The target is a mean nearest-neighbour distance of 2.373 Å for ZnSiAs2 (I-42d), with a tolerance of 0.001 Å. The setting varied is the biaxial strain in the (100) plane. Each run uses PBEsol+U in VASP. Runs were possible only at the settings -3, -2, -1 and 0 %.

The starting point is 0 %. It gives 2.382 Å. The result so far is too high. It is known that stretching a crystal usually moves its atoms apart. The next run therefore uses −2 %. It gives 2.365 Å. Fitting a straight line to the last two runs points to about −1.1 %. We take −1 % as the nearest option. The result is 2.373 Å. The tolerance is met, and the search stops after three runs.